This search targets a longitudinal speed of sound of 6.4 km/s (within 0.2 km/s) for SiGe (zinc blende), varying the share of Ge replaced by C. All runs use PBEsol in CP2K. Runs can be performed at 0, 25, 75 and 100 %, but not at any intermediate setting.

At 25 %, the first result is 6.8 km/s. The value is above the target. A second run at 100 % is needed to find the direction, and gives 12.1 km/s.

The result went the wrong way, so the next run is at 0 %. It gives 6.3 km/s. This matches the target of 6.4 km/s within the tolerance, so the search ends.

For reference, all of these runs are collected below in the order they were carried out.

| share replaced (%) | longitudinal speed of sound (km/s) |
|---|---|
| 25 | 6.8 |
| 100 | 12.1 |
| 0 | 6.3 |